For RbBr (rock salt), the strain along [001] under uniaxial stress is sought at which the volume per atom equals 39.79 Å³ to within 0.05 Å³. The runs are done with PBEsol in ABINIT 10.8.3. Runs are available only at -3, -2, -1 and 0 %.

The first run, at −3 %, gives 39.47 Å³. It is known that stretching a crystal usually gives it more volume. The value so far being too low, −1 % was chosen next and gave 40.10 Å³. A linear estimate from the last two results puts the target near −2.0 %. The closest setting is −2 %, which gives 39.79 Å³. This lies within the tolerance of the target, so the search ends.